Finding the biaxial strain in the (10-10) plane that gives ZnTe (wurtzite) the mean nearest-neighbour distance we want

Here is how I looked for the biaxial strain in the (10-10) plane that brings the mean nearest-neighbour distance of ZnTe (wurtzite) to 2.5961 Å, within 0.0020 Å. All runs used PBEsol in VASP. Runs are possible at -2.4, -1.2, 0, +1.2 and +2.4 % and at no setting in between.

At 0 %, the first result was 2.6269 Å. With the current value too high, and given that stretching a crystal usually moves its atoms apart, the sensible next step was -1.2 %. It produced 2.6126 Å. From a linear estimate through the last two runs, the target should be at about -2.6 %. At -2.4 %, the nearest available setting, the result was 2.5956 Å. That was close enough, so the search ended after three runs.